Tuning the volume per atom of GaP (zinc blende) by uniaxial strain along z

Target: a volume per atom of 19.99 Å³ for GaP (zinc blende), within 0.04 Å³. Parameter: uniaxial strain along z. Method: LDA in the unnamed code. Settings other than -3, -2.5, -2, -1, -0.5, 0, +0.5, +1, +1.5, +2, +2.5 and +3 % cannot be run.

Run 1 at 0 % gives 19.59 Å³. Given that the present value is too low and that stretching a crystal usually gives it more volume, the appropriate next setting is +1 %. It gives 19.78 Å³. A straight line through the last two runs reaches the target at about +2.11 %. The nearest available setting is +2 %, which gives 19.98 Å³. This meets the target of 19.99 Å³ within the tolerance, and the search stops here.